## Selection of a crystal with a given ionisation energy from films with (11-20) faces

Which of 11 films with (11-20) faces has an ionisation energy of 5.569 eV, within 0.080 eV? The ionisation energy is calculated with LDA in SIESTA, one candidate at a time. All crystal structures had first been relaxed with PBEsol before the values were calculated. In the following table, the band gap known from earlier calculations is shown for each candidate.

```
candidate         crystal structure              film  band gap (eV)
AlGaPN(11-20)                   R3m             6.9 Å            0.6
Si2GeSn(11-20)                 P3m1   4.1 Å, H-capped            2.8
Cd2TeSe(11-20)                 P3m1            13.3 Å            1.2
GaBP2(11-20)                   P3m1             7.0 Å            0.9
Ge(11-20)                  P6_3/mmc  12.0 Å, H-capped            0.9
Al2SbAs(11-20)                  R3m             8.4 Å            0.9
Sc2AlInN4(11-20)               R-3m             7.9 Å            0.7
InF3(11-20)                    R-3c             5.4 Å            3.2
Zn3BeSeS3(11-20)                R3m             7.5 Å            2.9
CaAlAs(11-20)                  P3m1             5.9 Å            0.3
YCuTe2(11-20)                  P3m1             8.6 Å            1.1
```

The choice is guided by earlier results for films with (11-20) faces, in which the ionisation energy is mostly higher where the band gap is larger.

The first crystal calculated is Sc2AlInN4(11-20), with an ionisation energy of 4.028 eV. As the value lies below the target, Cd2TeSe(11-20) is selected, having a larger band gap of 1.2 eV. It gives 5.513 eV. The target, 5.569 eV, is met by this crystal, which is therefore the one sought.